We look for the pressure that gives HgBiO2 (P4mm) a Fermi velocity of 1.372 ×10⁵ m/s, to within 0.020 ×10⁵ m/s. Each run is a PBE calculation in Quantum ESPRESSO 7.5. For this search, the available settings are 0, 2, 4 and 8 GPa. Values in between cannot be calculated.

First try: 4 GPa. This gives 1.653 ×10⁵ m/s. That is too high. One run does not show which way to go. So a second run follows at 8 GPa. It gives 1.809 ×10⁵ m/s. This step made things worse. A run on the other side, at 2 GPa, gives 1.529 ×10⁵ m/s. A straight line through the last two runs reaches the target near -1.4 GPa. The closest available setting is 0 GPa. It gives 1.369 ×10⁵ m/s. Close enough. The target of 1.372 ×10⁵ m/s is reached, and the search ends after four runs.

Here are the runs, in the order in which they were carried out.

\begin{tabular}{lr}
\hline
pressure (GPa) & mean Fermi velocity (×10⁵ m/s) \\
\hline
4 & 1.653 \\
8 & 1.809 \\
2 & 1.529 \\
0 & 1.369 \\
\hline
\end{tabular}